The band gap of CdS (zinc blende) is to be brought to 2.120 eV, with a tolerance of 0.040 eV, by varying the thickness of a film with (110) faces. All values are obtained from PBE calculations in VASP 6.6.1. Only a limited set of settings is available for the calculations, namely 4.2, 8.4, 12.6 and 16.8 Å.

A starting value of 1.482 eV is obtained at 12.6 Å.

This is too low, and from a single run the direction of the next step cannot be known. A second run is therefore made at 16.8 Å, giving 1.370 eV.

A step in the opposite direction is required, and so 8.4 Å is chosen. It yields 1.667 eV.

A further step in the same direction is needed. At 4.2 Å, the calculation gives 2.097 eV.

This is within the tolerance, and the search is ended.